The goal is an electron affinity of 3.8 eV, within 0.1 eV, among 15 films with (11-20) faces that contain arsenic. Each candidate is calculated in turn, using HSE06 in VASP. Geometries were relaxed with PBE before the runs reported here. For each candidate, the band gap from earlier calculations is as follows.

```
candidate,crystal structure,film,band gap (eV)
AlGa2SbAs2(11-20),P3m1,8.4 Å,1.57
Mg2AsI(11-20),R3m,8.8 Å,2.00
AlBAs2(11-20),–,"9 Å, As at the surface",1.07
Al5As2P3(11-20),R3m,7.9 Å,1.99
Mg2Sn2SbAs3(11-20),–,"9 Å, Sb at the surface",0.93
Ga2In2SbAsN2(11-20),–,"7 Å, Sb at the surface",0.46
GaInSbAs(11-20),P3m1,4.4 Å,2.20
AlIn2SbAs2(11-20),P3m1,4.4 Å,2.17
Al4Sb2AsP(11-20),R3m,10.5 Å,1.16
AlBSbAs(11-20),R3m,7.8 Å,1.28
Al3AsP2(11-20),P3m1,3.9 Å,2.93
CaMg2BiAs(11-20),–,"10 Å, As at the surface",1.13
Zn2Si2BiAsP2(11-20),–,"8 Å, Bi at the surface",0.20
GaIn2As3(11-20),P3m1,8.6 Å,1.49
Al5B5Sb2As8(11-20),–,"9 Å, Sb at the surface",1.03
```

Among films with (11-20) faces that contain arsenic, a larger band gap has mostly gone with a smaller electron affinity in earlier results, and the search uses this as a guide. We start with GaInSbAs(11-20), which gives 3.4 eV. Too low. Moving to a smaller band gap, we try GaIn2As3(11-20) (1.49 eV) and get 3.9 eV. That matches the target of 3.8 eV, and the search among crystals stops here.